**Candidates among crystals that contain cadmium for a wanted band gap**

Here is how I searched 13 crystals that contain cadmium for a band gap of 1.752 eV, within 0.100 eV. The runs used vdW-DF-cx in SIESTA, one candidate at a time. All crystal structures come from an earlier relaxation with PBEsol. Here are the candidates with their known mean atomic masses:

| candidate | structure | mean atomic mass (u) |
|---|---|---|
| CsCdBr3 | P6_3/mmc | 97 |
| Cs2MgCdBr6 | P-3m1 | 88 |
| Cd4SeS3 | Cm | 78 |
| Cd5TeS4 | I-4m2 | 82 |
| CdCu4HgSn2Te8 | Amm2 | 114 |
| Cd3Au | Cu3Au type | 134 |
| ZnCd3Se4 | Cmmm | 90 |
| LuCd2Pt | P4/mmm | 149 |
| Mg2Zn3CdO6 | Cm | 38 |
| Cd3SnSe4 | Cmmm | 96 |
| Cd2SeS | Cm | 84 |
| ZnCdW2O8 | P2 | 56 |
| Zn4CdSe5 | I-4m2 | 77 |

Earlier results help here. For crystals that contain cadmium, those with a higher mean atomic mass mostly show a smaller band gap. So the mean atomic mass guides the search.

I started with Cd4SeS3, which gave 1.073 eV.

The result was below the target. So I went to a lower mean atomic mass and chose ZnCdW2O8 (56 u). That gave 2.901 eV.

A straight line through the two latest results hits the target at a mean atomic mass of about 70 u. The best match left is Zn4CdSe5, at 77 u, and it gave 1.245 eV.

The search came up empty after three runs. For a target of 1.752 eV, the results and the search rule say the mean atomic mass should lie between 56 u and 77 u. No untried candidate does. Zn4CdSe5 was the closest, at 1.245 eV.